## Locating a crystal with a given shear modulus among crystals that contain indium

The task is to find, among 10 crystals that contain indium, a crystal whose shear modulus is 25.49 GPa to within 2.00 GPa. Candidates are computed one by one with PET-OMAD-S in UPET. The volume per atom of each candidate is known from earlier calculations and is listed below.

```
candidate,structure,volume per atom (Å³)
Al2In2Sb3As,Pmm2,30.04
AlGaInAs3,P1,24.50
InCuAg2,Pmn2_1,16.35
InBSbN,R3m,17.01
Al2Ga3InP6,Cm,21.06
Ti3InN,Pm-3m,14.29
Al2GaIn3N6,P31m,13.09
Al2InAs2P,P3m1,23.70
Al4GaIn2BN8,Cm,11.11
Ga3InAsN3,Cm,16.25
```

Earlier results for crystals that contain indium show that those with a larger volume per atom mostly have a lower shear modulus. This guides the choice of the next candidate. We start with Al2InAs2P, whose shear modulus comes out as 33.50 GPa. The value exceeds the target, so we turn to a crystal with a larger volume per atom. For AlGaInAs3, at 24.50 Å³, the result is 30.95 GPa. The result lies above the target. We therefore move to Al2In2Sb3As, with a larger volume per atom of 30.04 Å³, and obtain 23.74 GPa. That matches 25.49 GPa within the tolerance, so this crystal is the one sought, found after three runs.